**Pressure needed for a given volume per atom in Hf2Ti3O10 (R-3m)**

Runs with r2SCAN+rVV10 in VASP are used to find the pressure at which Hf2Ti3O10 (R-3m) reaches a volume per atom of 9.573 Å³. A deviation of up to 0.020 Å³ is accepted. The runs are limited to 0, 5, 10 and 15 GPa.

We start at 0 GPa. The result is 9.748 Å³.

The value so far is too high. We know that pressure lowers the volume per atom. This points to 5 GPa as the next setting. It gives 9.582 Å³. This falls within the tolerance of the target value, 9.573 Å³. The search ends after two runs.